This entry determines the biaxial strain in the (10-10) plane at which AlGa2SbAs2 (P3m1) attains a density of 4.847 g/cm³, within a tolerance of 0.010 g/cm³. The calculations use PBEsol and were run in GPAW. The available settings are restricted to 0, +1, +2 and +3 %, and no intermediate values can be computed.

Starting at 0 %, one obtains 4.876 g/cm³.
The value obtained so far is too high. Since stretching a crystal usually lowers its density, the next run is made at +1 %, which gives 4.811 g/cm³.
The search ends without a setting that satisfies the tolerance. The closest result, 4.876 g/cm³, belongs to 0 %. The target of 4.847 g/cm³ lies between the results for 0 % and +1 %, and a straight line between them meets it at about +0.4 %.